The elastic constant C12 is to be calculated with PET-OMAD-S in UPET, one crystal at a time, until one of 12 crystals that contain germanium is found with a value of 161.30 GPa, within 5.00 GPa.

Before the search starts, the volume per atom of the candidates is already available from earlier calculations. The values are collected here.

| candidate | structure | volume per atom (Å³) |
|---|---|---|
| Si2Ge3Sn2C | R3m | 21.345 |
| MgGeP2 | I-42d | 21.944 |
| ZrGeO4 | I4_1/a | 10.388 |
| SrPdGe3 | I4mm | 20.192 |
| MgSiGe | R3m | 19.619 |
| Si3Ge3N8 | P3 | 11.445 |
| GeO2 | Pa-3 | 8.709 |
| MgGeN2 | R3m | 11.977 |
| Co4Si3Ge | R3 | 10.874 |
| CdGeN2 | R3m | 13.414 |
| V3Ge | Pm-3n | 12.998 |
| NbRhGe | half-Heusler | 17.161 |

For crystals that contain germanium, earlier results suggest that the volume per atom and the elastic constant C12 mostly move in opposite directions. Candidates with a larger volume per atom are therefore expected to have a lower elastic constant C12. We start with CdGeN2. Its elastic constant C12 comes out as 79.57 GPa. Because the last result falls short of the target, GeO2 is taken next for its smaller volume per atom of 8.709 Å³. Its result is 161.06 GPa. That is within the tolerance, so this is the crystal the search was meant to find.